## Finding the pressure that sets the minimum direct gap of SiGeSn2O8 (Cmmm)

Which pressure brings the minimum direct gap of SiGeSn2O8 (Cmmm) to 1.73 eV? We accept results within 0.02 eV. Each run is done with Quantum ESPRESSO at the revPBE level. All calculations start from structures relaxed with PBEsol. The list of possible settings is fixed: 0, 2, 4 and 8 GPa. Runs at other settings are not possible.

Starting point: 8 GPa. This gives 1.99 eV. The opening run used one end of the settings. Its value is above what we want. Only the settings on one side can help now. With 2 GPa, the result is 1.69 eV. The target lies between the results at 2 GPa and 8 GPa. So the next run is at 4 GPa, between them. It gives 1.79 eV. The target of 1.73 eV lies between the results for 2 GPa and 4 GPa. These two settings are neighbours. Neither result falls within the tolerance. The nearest is 2 GPa, at 1.69 eV. A linear estimate puts the matching setting at about 2.8 GPa.